The question here is what share of Br replaced by Cl brings the lattice parameter a of BiBrO (P4/nmm) to 3.9077 Å, to within 0.0010 Å. Calculations with PBE+D3(BJ) in VASP answer it. The settings we could run are 0, 25, 50, 75 and 100 %. Nothing in between was computed.

First run at 75 %: 3.9132 Å. Above target. To see which way to go, the next run is at 50 %, with 3.9201 Å.

A straight line through the last two runs reaches the target at about 95 %. The nearest available setting is 100 %, which gives 3.9071 Å. This one is inside the tolerance, and the search ends with three runs.